We have 10 crystals of space group R3 and want one with a band gap of 0.4 eV, give or take 0.1 eV. Each candidate gets its own PBE calculation in the unnamed code. The following table collects the formation energy of each candidate, as known from earlier calculations.

```
candidate,formation energy (eV/atom)
TiAl2BiO6,-2.3553
Y3Au3Se5S,-1.0426
CdCuSn2O6,-1.2010
Pt4SiGe3,-0.3727
VAlNi2O6,-1.7735
FeCo3Si3Ge,-0.4486
Li2TaAsO6,-2.0659
Y2ScAlO6,-3.2844
Li2NbVO6,-2.4233
AlGa3In4O12,-1.7739
```

Among crystals of space group R3, a higher formation energy mostly goes with a smaller band gap, according to earlier results. The search uses this to pick its next candidate.

1. The first candidate is CdCuSn2O6, and its band gap comes out at 0.0 eV.
2. The result falls short. The next candidate, VAlNi2O6, has a lower formation energy of -1.7735 eV/atom and yields 0.4 eV.

The result meets the target of 0.4 eV, so this crystal is the answer.